Among 9 crystals of space group Fmm2, we look for one with a shear modulus of 164.5 GPa ± 6.0 GPa. Candidates are calculated one by one with MACE-MPA-0 in MACE. Known volumes per atom of the candidates, from earlier calculations:

```
candidate     volume per atom (Å³)
Al3InAg2                    19.198
Fe3Ni4Ir2                   12.219
Mg2Zn2TeSe2S                25.951
Ni3Au2Pd2Pt                 14.648
Al2Ni12BiSb                 12.346
NbWMoSi6                    13.770
Ta10SiGe5                   16.400
SrCuGe3                     20.763
MnFe2CoB2                    8.790
```

Earlier results for crystals of space group Fmm2 show that those with a larger volume per atom mostly have a lower shear modulus. This guides the choice.

1. Starting with Mg2Zn2TeSe2S, the calculation gives 19.4 GPa.
2. Too low, so next a crystal with a smaller volume per atom: NbWMoSi6, at 13.770 Å³. It gives 172.7 GPa.
3. By a straight line through the last two points, the target lies near a volume per atom of 14.422 Å³. Ni3Au2Pd2Pt, with 14.648 Å³, comes closest and gives 47.7 GPa.

After three runs, the search ends without a match. The results so far and the rule that guided the search put the wanted volume per atom between 13.770 Å³ and 14.648 Å³, but no untried candidate falls in that range. The closest result was that of NbWMoSi6, at 172.7 GPa.